We want the mean nearest-neighbour distance of Al7CoCu4 (Cmm2) to come to 2.389 Å, give or take 0.004 Å, by changing the pressure. Each run is a calculation with PBEsol in VASP. Only the following settings are available for runs: 0, 4, 8 and 16 GPa.

The run at 8 GPa comes first and gives 2.368 Å.

Here pressure usually brings the atoms closer together. With the value so far too low, that places the next run at 4 GPa, and the result there is 2.387 Å. The value falls within the tolerance, so no further runs are needed. In all, the search took two runs.